Searching among strontium-doped crystals for a chosen substitution energy

Which of 11 strontium-doped crystals has a substitution energy of 1.9 eV, within 0.2 eV? The substitution energy is calculated with HSE06 in the unnamed code, one candidate at a time.

For each candidate, the change in volume per atom is already known from previous calculations:

\begin{tabular}{lrrr}
\hline
candidate & crystal structure & defect & change in volume (\%) \\
\hline
KNbO3 & Amm2 & Sr-doped, cell of 30 atoms & -2.344 \\
BaTiO3 & P4mm & Sr-doped, cell of 40 atoms & -1.040 \\
Ba5Ga5Sn & P-6m2 & Sr-doped, cell of 33 atoms & -0.724 \\
MoN & P6\_3/mmc & Sr-doped, cell of 32 atoms & 3.049 \\
Ba2SiTe4 & P2\_1/m & Sr-doped, cell of 28 atoms & -0.817 \\
YN & rock salt & Sr-doped, cell of 54 atoms & 0.874 \\
CaAl2Ni3 & P6/mmm & Sr-doped, cell of 36 atoms & 0.915 \\
YP5 & P2\_1/m & Sr-doped, cell of 36 atoms & 1.486 \\
YTaO4 & P2/c & Sr-doped, cell of 24 atoms & 4.513 \\
BaYAgTe3 & Cmcm & Sr-doped, cell of 36 atoms & -0.774 \\
WN & WC type & Sr-doped, cell of 36 atoms & 3.800 \\
\hline
\end{tabular}

The choice of candidates is guided by a trend seen in earlier results for strontium-doped crystals, in which a larger change in volume per atom is mostly accompanied by a higher substitution energy. For Sr-doped Ba2SiTe4, the first crystal examined, the result is 0.6 eV. Too low, then. Moving to a larger change in volume per atom leads to Sr-doped CaAl2Ni3 (0.915 %), for which the calculation returns 0.5 eV. The outcome for Sr-doped CaAl2Ni3 runs against the rule of thumb and takes the value away from the target. Other factors besides the change in volume per atom must play a part, and the search continues. Since the value is too low, the next candidate should have a larger change in volume per atom. Sr-doped MoN, with 3.049 %, gives 2.0 eV. That matches the target of 1.9 eV, so this crystal is the one being looked for.